The search covers 9 films with (001) faces. The goal is an ionisation energy of 7.84 eV, within 0.10 eV. Each candidate is calculated in turn with PBE in GPAW. The geometries come from an earlier relaxation with LDA.

Earlier calculations give the band gap for each candidate. They are listed below.

| candidate | crystal structure | film | band gap (eV) |
|---|---|---|---|
| SiO2(001) | P4_12_12 | 6.8 Å | 3.77 |
| Fe3Se2S4(001) | – | 8 Å, Se at the surface | 0.40 |
| PbS(001) | rock salt | 14.6 Å | 0.67 |
| Ta2O5(001) | C2/m | 13.8 Å | 2.19 |
| ZnSnO3(001) | C2/m | 11.6 Å | 1.71 |
| MgO(001) | – | 8 Å, O at the surface | 3.68 |
| TiO2(001) | P4_2/mnm | 7.3 Å | 1.55 |
| ZrHfO4(001) | P2_1/c | 10.7 Å | 3.63 |
| FeS2(001) | – | 8 Å, S at the surface | 0.52 |

Among films with (001) faces, those with a larger band gap mostly have a higher ionisation energy. Earlier results show this. The search uses it.

The search starts with TiO2(001). The result is 5.60 eV.

That is too low. The next candidate has a larger band gap. It is MgO(001), at 3.68 eV, and it gives 5.16 eV.

The result for MgO(001) moved away from the target, against the rule of thumb. So the band gap is not all that counts. The search goes on. Being below the target, the result calls for a larger band gap. The next candidate, SiO2(001) at 3.77 eV, gives 7.88 eV.

Its value meets the target of 7.84 eV. This is the crystal that was looked for.